## Adjusting pressure in MoSi2 (I4/mmm) until the lattice parameter c matches the target

I am searching for the pressure that brings the lattice parameter c of MoSi2 (I4/mmm) to 7.782 Å, within 0.004 Å. Each run is an SCAN calculation in VASP. The settings open to me are 0, 2.5, 5 and 7.5 GPa, and nothing else.

Run 1 at 0 GPa: 7.834 Å.

Result is too high. From physics, pressure usually shortens the lattice parameters. Next I ran 5 GPa, and it gave 7.785 Å.

That matches 7.782 Å within tolerance. Done.